The task was to identify which of 12 sheets that contain aluminium has a minimum direct gap of 1.46 eV within 0.20 eV. The minimum direct gap was computed successively for individual candidates with PBE+D3(BJ) in VASP 6.6.1. For each candidate, the mean nearest-neighbour distance is already available from earlier calculations and is given in the table below.

| candidate | form | mean nearest-neighbour distance (Å) |
|---|---|---|
| AlBiS3 | 2 layers | 2.4200 |
| NbAlAs2Br2 | 2 layers | 2.5261 |
| Al2SbAs | single layer | 2.6042 |
| AlClO | 3 layers | 2.0135 |
| Al2GaInSe6 | single layer | 2.4366 |
| AlGaCl6 | single layer | 2.3409 |
| AlInCdS4 | single layer | 2.3762 |
| AlCl3 | 3 layers | 2.3299 |
| AlGaO3 | single layer | 1.8323 |
| Al2SeS | single layer | 2.3842 |
| ScAlO3 | single layer | 1.8494 |
| MgAl2S4 | 2 layers | 2.2593 |

For sheets that contain aluminium, earlier results indicate that the minimum direct gap is mostly smaller where the mean nearest-neighbour distance is larger. The search made use of this relation. We began with AlClO, for which the minimum direct gap is 6.03 eV. To lower the result, we selected a crystal with a larger mean nearest-neighbour distance: Al2SbAs, at 2.6042 Å. Its calculation yields 0.17 eV. Fitting a straight line to the last two points, the target corresponds to a mean nearest-neighbour distance near 2.4742 Å. Al2GaInSe6, at 2.4366 Å, is the nearest candidate left and yields 0.52 eV. Since the result is too low, AlCl3, whose mean nearest-neighbour distance is smaller at 2.3299 Å, was calculated next, giving 5.32 eV. A straight line through the two most recent results meets the target at a mean nearest-neighbour distance near 2.4157 Å. The nearest remaining candidate, AlBiS3 with 2.4200 Å, gives 0.80 eV. Linear estimation from the two most recent results points to a mean nearest-neighbour distance of about 2.4068 Å. Among the remaining crystals, Al2SeS, with 2.3842 Å, is closest and gave 2.70 eV. The search concluded without a match. On the basis of the results obtained and the rule that guided the selection, the desired crystal should have a mean nearest-neighbour distance between 2.3842 Å and 2.4200 Å, but none of the untried candidates falls within this interval. The closest result was that of AlBiS3, at 0.80 eV.